# Finding the strain along [100] under uniaxial stress that gives GaIn2Sb2As (Pmn2_1) a target mean nearest-neighbour distance

We look for the strain along [100] under uniaxial stress at which GaIn2Sb2As (Pmn2_1) has a mean nearest-neighbour distance of 2.5944 Å, within 0.0007 Å, and run LDA calculations in CP2K to find it. The data set contains runs at -1.2, 0, +1.2 and +2.4 % only.

A first run at 0 % returns 2.5924 Å. The value so far is too low. Since stretching a crystal usually moves its atoms apart, the search moves to +2.4 %, which gives 2.5985 Å. Drawing a straight line through the last two results, we expect the target at about +0.8 %. The run at +1.2 %, the nearest option, yields 2.5958 Å. No setting meets the target. The results at 0 % and +1.2 %, two neighbouring settings, bracket 2.5944 Å, but neither lies within the tolerance. The closest is +1.2 %, with 2.5958 Å, and a straight line between the two results reaches the target at about +0.7 %.